The aim is to find, among 11 crystals that contain strontium, one with a minimum direct gap of 3.4 eV, give or take 0.1 eV. Candidates are calculated one by one with rev-vdW-DF2 in CP2K.

Here is the formation energy for each candidate, taken from earlier calculations.

| candidate | formation energy (eV/atom) |
|---|---|
| SrAl2Te4 (I422) | -0.90 |
| SrCaAsI (Pmm2) | -1.25 |
| SrAs2C (R-3m) | 0.22 |
| SrSiS2F2 (Pmn2_1) | -2.05 |
| Sr2ZnN2 (I4/mmm) | -0.74 |
| NaSrAs (P-62m) | -0.89 |
| NaSrSb (P-62m) | -0.87 |
| Sr2Bi2Se5 (P-3m1) | -1.15 |
| Sr2ZnAs2 (I4/mmm) | -0.87 |
| SrSnS3 (R3m) | -0.94 |
| Rb2Sr2I3Cl3 (Pmmm) | -2.13 |

Earlier results for crystals that contain strontium show that those with a higher formation energy mostly have a smaller minimum direct gap, which helps guide the choice.

The search opens with Sr2Bi2Se5, and the result is 0.6 eV. The result is below the target. Moving to a lower formation energy, we try Rb2Sr2I3Cl3 (-2.13 eV/atom), which gives 3.5 eV. This crystal meets the target, so the search is done.